To find which of 13 crystals of space group P3m1 has a minimum optical phonon frequency of 41 cm⁻¹ within 3 cm⁻¹, calculations with PET-OMat-S in UPET 0.3.1 were carried out candidate by candidate.

The bulk modulus of each candidate, as known from earlier calculations, is listed in the following table.

| candidate | bulk modulus (GPa) |
|---|---|
| ScAlIn2As4 | 52.62 |
| Ti2TaSiC4 | 176.56 |
| MgCdS2 | 54.22 |
| Cd3Hg3TeS5 | 46.68 |
| V4WCN4 | 335.13 |
| NiCu3Pt | 138.14 |
| VSnPbC | 63.38 |
| Al2Ga6AsP7 | 75.88 |
| In2Ni2Cu | 102.82 |
| Si5Ge5C2 | 78.60 |
| Ba2SbI | 17.64 |
| Al6CoNiCu2 | 118.68 |
| HfNb3Mo2C3 | 209.69 |

The selection was guided by earlier results for crystals of space group P3m1, in which a higher bulk modulus is mostly accompanied by a higher minimum optical phonon frequency. For HfNb3Mo2C3, the first candidate, the calculation gave 45 cm⁻¹. A crystal with a lower bulk modulus was needed after this high value, and Ti2TaSiC4, at 176.56 GPa, was calculated, giving 94 cm⁻¹. The calculation for Ti2TaSiC4 contradicted the rule of thumb by moving away from the target. Other factors besides the bulk modulus are therefore involved, and the search was continued. A crystal with a lower bulk modulus was needed after this high value, and Ba2SbI, at 17.64 GPa, was calculated, giving 40 cm⁻¹. This crystal was therefore identified as the one sought, after three runs.